# Looking through crystals with the zinc-blende structure for the band gap we are after

Among 10 crystals with the zinc-blende structure, which one has a band gap close to 3.292 eV? We accept anything within 0.080 eV. Each run is a PBE calculation in Quantum ESPRESSO. Before these calculations, the crystal structures had been relaxed. The method for that was PBEsol. We do know the mean atomic mass of every candidate. The table lists it:

| candidate | mean atomic mass (u) |
|---|---|
| GaP | 50 |
| SiGe | 50 |
| BeTe | 68 |
| InAs | 95 |
| AlN | 20 |
| AgSe | 93 |
| InBi | 162 |
| InN | 64 |
| GaAs | 72 |
| GaN | 42 |

We can lean on earlier results for crystals with the zinc-blende structure. In those, the band gap is mostly smaller where the mean atomic mass is higher. So we pick candidates with that in mind.

Take InBi first. It gives 0.000 eV.

Below target. We go to SiGe, with its lower mean atomic mass of 50 u, and get 0.574 eV.

The value is below the target. Next comes a crystal with a lower mean atomic mass: AlN, at 20 u. Its result is 3.309 eV.

This meets 3.292 eV within the tolerance. So the search has found its crystal.